## Finding a crystal with a chosen formation energy among crystals of space group P4mm

The target is a formation energy of -0.160 eV/atom, within 0.030 eV/atom, among 8 crystals of space group P4mm. Calculations with PBE in VASP were done for one candidate at a time.

Values of the mean nearest-neighbour distance from earlier calculations are available for all the candidates and are listed in the table.

| candidate | mean nearest-neighbour distance (Å) |
|---|---|
| CoNi2PtSi8 | 2.3519 |
| Al3FeNi3Ag | 2.4944 |
| InAg2SbO5 | 2.1597 |
| CoBiO3 | 1.9721 |
| TiCoCuPd | 2.5488 |
| Cd2Fe3Ni3C2 | 2.0892 |
| CoPtRu2Si8 | 2.4032 |
| NiBiO3 | 2.0102 |

The choice of candidates was guided by earlier results for crystals of space group P4mm, in which a larger mean nearest-neighbour distance is mostly accompanied by a higher formation energy. First, Cd2Fe3Ni3C2 was calculated, and the result is 0.066 eV/atom. The value is above the target, so the next candidate has a smaller mean nearest-neighbour distance. This is CoBiO3 (1.9721 Å), which gives -0.998 eV/atom. A linear estimate based on the last two results suggests a mean nearest-neighbour distance of about 2.0643 Å. Of the remaining crystals, NiBiO3 (2.0102 Å) lies nearest to this, and its result is -0.924 eV/atom. The search therefore ended without a match. On the basis of the results so far and the rule guiding the search, the crystal being sought should have a mean nearest-neighbour distance between 2.0102 Å and 2.0892 Å, yet none of the untried candidates falls within that range. The closest result was that of Cd2Fe3Ni3C2, at 0.066 eV/atom.